This section looks for a mean nearest-neighbour distance of 2.765 Å, within 0.030 Å, among 11 crystals of space group C2. We compute the mean nearest-neighbour distance of each candidate separately, with PBEsol in VASP 6.6.1.

For all candidates, the mean atomic mass is known in advance. It is given below.

```
candidate	mean atomic mass (u)
LiAl4Ag3O8	35.40
AlGa3Ag4Te4Se4	93.37
Ta2Nb2AsP3	89.44
ZrHf5O2	126.96
TiWSi2Ge2	72.19
ZnCd4Hg3Te8	133.60
Al3GaTe2Se2	70.48
Ba4Si5Ge3	75.64
CaZrTa2O8	51.77
MgHg2Se3	110.40
NaLi2AgH8N4	13.05
```

In earlier results for crystals of space group C2, the mean atomic mass and the mean nearest-neighbour distance mostly rise together. A higher mean atomic mass thus points to a larger mean nearest-neighbour distance. This guides the choice.

The search begins with Ta2Nb2AsP3, which gives a mean nearest-neighbour distance of 2.522 Å. Since the result is too low, MgHg2Se3 comes next. Its mean atomic mass of 110.40 u is higher. The calculation gives 2.547 Å. This is too low. So a crystal with a higher mean atomic mass is next: ZrHf5O2, with a mean atomic mass of 126.96 u. It gives 2.223 Å. The result for ZrHf5O2 moved away from the target. This goes against the rule of thumb. So the mean atomic mass is not all that counts. The search goes on. Since the result is too low, ZnCd4Hg3Te8 comes next. Its mean atomic mass of 133.60 u is higher. The calculation gives 2.756 Å. This meets the target of 2.765 Å, so the search ends here.